## Selecting from crystals that contain molybdenum by their bulk modulus

Here we search among 12 crystals that contain molybdenum for one with a bulk modulus of 174.4 GPa, within 9.0 GPa. Each candidate is calculated in turn with LDA in CP2K 2026.2.

From earlier calculations, the volume per atom of each candidate is already known, and the table below lists these values.

```
candidate,structure,volume per atom (Å³)
Mo2Te3Se,P-3m1,23.4
MoSiGe,I4mm,13.8
Mo2TeSeS2,R3m,19.3
InMo,CsCl type,17.2
MoGeO4,Cmmm,9.9
MoTeSe,P6_3mc,22.0
MoTeSe,P-6m2,22.2
MoSeS,R3m,18.1
Mo2Te3Se,P-6m2,23.4
MoSe2,P6_3/mmc,19.7
Mo4Te7Se,P3m1,24.1
MoC,zinc blende,12.3
```

For crystals that contain molybdenum, earlier results suggest that the bulk modulus is mostly lower where the volume per atom is larger. We let this guide the search.

We start with MoC, which gives 271.0 GPa.

The value is too high. InMo has a larger volume per atom, namely 17.2 Å³, so it comes next, giving 178.6 GPa.

The value agrees with the target within the tolerance, and the search is complete after two runs.